Task: find the pressure at which the lattice parameter a of V2AlC (P6_3/mmc) reaches 2.840 Å, within 0.003 Å. Each trial is an LDA calculation in VASP 6.6.1. Keep in mind that calculations are possible at 0, 3, 6, 9 and 12 GPa only.

The search begins at 0 GPa, which gives 2.865 Å. So far the result is too high, and it is known that pressure usually shortens the lattice parameters. The search therefore continues with 3 GPa and obtains 2.851 Å.

The last two runs, joined by a straight line, point to about 5.4 GPa. At 6 GPa, the nearest setting available, the result is 2.838 Å. With this, the result is within the tolerance and we stop after three runs.